For In2SbP (P3m1), we look for the share of P replaced by As that brings the volume per atom to 33.10 Å³, allowing a tolerance of 0.09 Å³. Each run is a calculation with PBE in VASP. We should keep in mind that runs can only be made at the following settings: 0, 25, 50, 75 and 100 %.

Starting at 25 %, we find 31.73 Å³. That is too low, and from one run we cannot tell which way to go. So we try 50 % as well, which gives 32.16 Å³.

We are closer, though not yet there. Continuing to 75 %, we find 32.60 Å³. That moved toward the target without reaching it. The next run is further on, at 100 %, and gives 33.05 Å³. That lies within the tolerance of the target, so the search ends here.